A series of PBEsol calculations in the unnamed code was undertaken to establish the biaxial strain in the (001) plane at which the minimum optical phonon frequency of TiSiN2O (Cc) lies within 1.00 cm⁻¹ of 162.47 cm⁻¹. The available settings are limited to -1.2, 0, +1.2 and +2.4 %, and calculations at intermediate values are not possible.

The initial run was made at +1.2 % and produced 151.97 cm⁻¹. The result lies below the target. Since one run alone does not indicate the direction of change, a further calculation was performed at +2.4 %. It gave 161.97 cm⁻¹. This lies within the tolerance of the target, and the search is concluded after two runs.